**Pressure as a control parameter for the lattice parameter b of In3Sb2As (Imm2)**

The pressure at which the lattice parameter b of In3Sb2As (Imm2) reaches 13.5557 Å, within 0.0200 Å, was determined from PET-OMat-S calculations performed with UPET 0.3.1. No runs are possible at settings other than 0, 1, 2 and 4 GPa.

At 0 GPa, a value of 13.7610 Å was obtained.

The value obtained so far was too high. Since pressure usually shortens the lattice parameters, the search moved to 1 GPa, which gave 13.6621 Å.

The target is reached at about 2.1 GPa according to a straight line through the last two results. At 2 GPa, the closest available setting, 13.5657 Å was found.

Agreement within the tolerance was thereby reached after three runs, and the search was ended.

A complete list of the runs, given in the order of execution, is provided in the table below.

\begin{tabular}{lr}
\hline
pressure (GPa) & b (Å) \\
\hline
0 & 13.7610 \\
1 & 13.6621 \\
2 & 13.5657 \\
\hline
\end{tabular}